The strain along [1-100] under uniaxial stress at which the volume per atom of GaIn5Se5S (P3m1) comes to 28.283 Å³, within 0.020 Å³, is sought. Calculations were performed with SevenNet-l3i5+D3(BJ) in SevenNet 0.13.0. No settings other than -1.5, 0, +1.5 and +3 % were considered in the calculations.

First, a run at -1.5 % is performed, giving 28.125 Å³. The next run used +1.5 %, which gave 28.430 Å³. This setting was chosen on the side indicated by physics, since stretching a crystal usually gives it more volume and the preceding value was too low.

A straight line through the last two runs reaches the target at about +0.1 %. The nearest available setting is 0 %, which gives 28.277 Å³. The target 28.283 Å³ is thereby reached within the tolerance, and no further runs were made.

All runs described above are listed in the table below, in the order in which they were carried out.

```
strain (%)	volume per atom (Å³)
-1.5	28.125
1.5	28.430
0	28.277
```